The aim is to identify, among 12 crystals that contain germanium, one with a maximum zone-centre phonon frequency without LO shift of 178.14 cm⁻¹ within 40.00 cm⁻¹. The candidates are calculated one after the other with SevenNet-l3i5 in SevenNet 0.13.0. The table below lists the mean nearest-neighbour distance of the candidates, as obtained in earlier calculations.

```
candidate           mean nearest-neighbour distance (Å)
GeC3O8 (C2)                                        1.41
LaTiGe2 (Cmcm)                                     2.76
Ta3Si2Ge4 (C222)                                   2.62
Al2Ni9Ge (P-3m1)                                   2.51
Si5Ge2C3 (P3m1)                                    2.10
CaGeH2O4 (I-42d)                                   1.44
WMoSi3Ge (Amm2)                                    2.64
Ge2SnO6 (C2)                                       1.79
TiCo6SiGe5 (P-6m2)                                 2.39
Mg3Si2GeP6 (C2)                                    2.34
Ge2SnS3 (P-3m1)                                    2.77
GeBi2Te2Se2 (Imm2)                                 2.82
```

In earlier results for crystals that contain germanium, the maximum zone-centre phonon frequency without LO shift mostly falls as the mean nearest-neighbour distance rises, a larger mean nearest-neighbour distance going with a lower maximum zone-centre phonon frequency without LO shift. This trend guides the selection. For the first candidate, Si5Ge2C3, the calculation gives 818.69 cm⁻¹. The value is too high. The next candidate is therefore GeBi2Te2Se2, whose mean nearest-neighbour distance is larger, at 2.82 Å, and for which 164.88 cm⁻¹ is obtained. The result lies within the tolerance of the target, so this is the crystal that was looked for, and the search is concluded after two runs.